Finding the share of Au replaced by Ag that gives CsAuO (I4/mmm) a target volume per atom

At which share of Au replaced by Ag does the volume per atom of CsAuO (I4/mmm) reach 26.152 Å³, within 0.005 Å³? This is answered here by calculations with r2SCAN+rVV10 in the unnamed plane-wave code. For reference, the available settings are 0, 25, 50, 75 and 100 %, and no others.

At 75 %, the first calculation yields 26.163 Å³. That lies too high. To see how the value responds, a second run follows at 100 %, giving 26.212 Å³. That step led in the wrong direction. At 50 %, on the opposite side, the result is 26.150 Å³. After three runs, the answer is 50 %, where the value is 26.150 Å³, in agreement with the target of 26.152 Å³.